Among 17 crystals of the CdI2 type, a crystal with a minimum optical phonon frequency within 5.0 cm⁻¹ of 237.0 cm⁻¹ is sought. Each candidate is calculated in turn with PET-OMAD-S, using UPET 0.3.1. The following table lists the mean atomic mass of each candidate, which is already available.

```
candidate  mean atomic mass (u)
IrRu2                     131.5
NbRe2                     155.1
HfTe2                     144.6
SrGe2                      77.6
SrSi2                      47.9
LiIn2                      78.9
Ag2Au                     137.6
V2C                        38.0
MnCo2                      57.6
Mo2C                       68.0
SnTe2                     124.6
Al2Mo                      50.0
PdTe2                     120.5
PtRu2                     132.4
LiCu2                      44.7
WMo2                      125.2
In2Au                     142.2
```

Among crystals of the CdI2 type, a higher mean atomic mass has mostly gone with a lower minimum optical phonon frequency in earlier results, and the search uses this as a guide.

The first candidate is SnTe2, with a minimum optical phonon frequency of 106.1 cm⁻¹.

This lies below the target. With its lower mean atomic mass of 38.0 u, V2C is calculated next and gives 236.4 cm⁻¹.

This crystal satisfies the tolerance and is the one looked for, and the search concludes after two runs.